We determine the strain along [001] under uniaxial stress at which the density of W2MoO9 (Cmmm) reaches 5.729 g/cm³ to within 0.008 g/cm³, using PET-MAD-S 1.6 calculations in UPET 0.3.1. The settings considered here are limited to -1.6, -0.8, 0, +0.8 and +1.6 %.

Starting at −0.8 %, we obtain 5.684 g/cm³.
The result to date is too low. It is established that stretching a crystal usually lowers its density, so the search continues with −1.6 %, for which a value of 5.724 g/cm³ is obtained.
The result agrees with 5.729 g/cm³ to within the tolerance, so the search ends here, after two runs in total.